# Finding which of the crystals of space group R-3c reach a wanted maximum zone-centre phonon frequency without LO shift

The aim is to find which of 15 crystals of space group R-3c has a maximum zone-centre phonon frequency without LO shift of 790 cm⁻¹, within 40 cm⁻¹. The maximum zone-centre phonon frequency without LO shift is calculated for one candidate at a time, with PBEsol in the unnamed code. The table below lists the volume per atom for each candidate. The values come from earlier calculations.

| candidate | volume per atom (Å³) |
|---|---|
| In2O3 | 12.75 |
| Zr3C | 18.40 |
| MgCO3 | 9.31 |
| GaBO3 | 8.60 |
| Al2O3 | 8.56 |
| AgAu2Sn3 | 22.51 |
| LuYO3 | 13.73 |
| Ga2O3 | 9.71 |
| LuScO3 | 13.14 |
| CuAu2Sn3 | 21.23 |
| Sc2O3 | 11.51 |
| LiNbO3 | 10.58 |
| ZnHgF3 | 13.24 |
| LaAlO3 | 10.79 |
| SrZrO3 | 13.73 |

Within crystals of space group R-3c, earlier results show a trend. Those whose volume per atom is larger mostly have a maximum zone-centre phonon frequency without LO shift that is lower. This trend guides which candidate is taken next.

The first candidate is In2O3. Its maximum zone-centre phonon frequency without LO shift comes out as 589 cm⁻¹. Being below the target, this calls for a candidate with a smaller volume per atom. LiNbO3, at 10.58 Å³, gives 872 cm⁻¹. Line through the last two results: volume per atom ≈ 11.21 Å³. Nearest candidate left is Sc2O3 at 11.51 Å³. It gives 638 cm⁻¹. A straight line through the last two results puts the target at a volume per atom of about 10.91 Å³. Of the crystals left, LaAlO3 comes nearest (10.79 Å³) and gives 752 cm⁻¹. This value is within the tolerance. The search thus ends after four runs with this crystal.